For SiGe3Sn4 (Cm), the biaxial strain in the (001) plane is sought at which the mean nearest-neighbour distance equals 2.529 Å, within 0.003 Å. Calculations with PBEsol, carried out in GPAW 26.7.0, provide the answer. The available settings are restricted to -3, -1.5, 0, +1.5 and +3 %, and no intermediate values can be computed.

The search begins at 0 %, where the value obtained is 2.555 Å. At this stage the result is too high. It is known that stretching a crystal usually moves its atoms apart, and the search therefore moves to −3 %, where the value is 2.524 Å. The target lies between the results at −3 % and 0 %, so the next run is at −1.5 %, between the two. It gives 2.539 Å. The target of 2.529 Å lies between the results for the neighbouring settings −3 % and −1.5 %, but neither result is within the tolerance. The closer of the two is −3 %, with 2.524 Å. A straight line between the two results reaches the target at about −2.5 %.